Which of 10 films with (001) faces has a surface energy of 1.100 J/m², within 0.070 J/m²? We answer this by calculating candidates one by one with r2SCAN in GPAW. The table below lists the mean nearest-neighbour distance of each candidate, taken from earlier calculations.

```
candidate  crystal structure    film  mean nearest-neighbour distance (Å)
MgSe(001)          rock salt  10.9 Å                               2.6777
GeC(001)           rock salt  19.5 Å                               2.1429
Au(001)                  fcc   6.2 Å                               2.9080
MoB(001)                Cmcm   9.2 Å                               2.0406
NaCl(001)          rock salt   8.4 Å                               2.7806
CoGe(001)              P2_13   4.6 Å                               2.3253
Pt(001)                  fcc   7.8 Å                               2.7530
BaS(001)           rock salt  12.9 Å                               3.1542
MgO(001)           rock salt  10.5 Å                               2.0990
CaSe(001)          rock salt  14.7 Å                               2.9411
```

Since earlier results for films with (001) faces show that a larger mean nearest-neighbour distance mostly goes with a lower surface energy, this trend serves as a guide in the search.

1. Starting with MoB(001), we obtain 3.590 J/m².
2. This is too high, so we turn to a crystal with a larger mean nearest-neighbour distance: CaSe(001), with 2.9411 Å. It gives 0.444 J/m².
3. A linear estimate from the last two results suggests a mean nearest-neighbour distance near 2.7533 Å. The closest remaining candidate is Pt(001), at 2.7530 Å, which yields 2.020 J/m².
4. Following a straight line through the previous two results leads to a mean nearest-neighbour distance of about 2.8628 Å, so the next candidate is Au(001), at 2.9080 Å. It gives 1.065 J/m².

This is the crystal that was sought, so the search ends here.